**Volume per atom of In2Ag2Si (Cm) as a function of pressure**

The search described here concerns the pressure at which the volume per atom of In2Ag2Si (Cm) attains 18.767 Å³, allowing a deviation of 0.100 Å³. It relies on calculations with LDA, run in SIESTA. The set of permitted settings comprises 0, 4, 8 and 16 GPa and nothing beyond these.

The first run, at 16 GPa, gives 16.486 Å³. The result so far is too low. The relation that pressure lowers the volume per atom determines the side on which the search continues, and the calculation at 4 GPa yields 18.006 Å³. According to a linear estimate from the last two runs, the target lies at about −2.0 GPa. The calculation is carried out at 0 GPa, the nearest available setting, and produces 18.811 Å³. This agrees with the target within the tolerance, so no further calculation is required.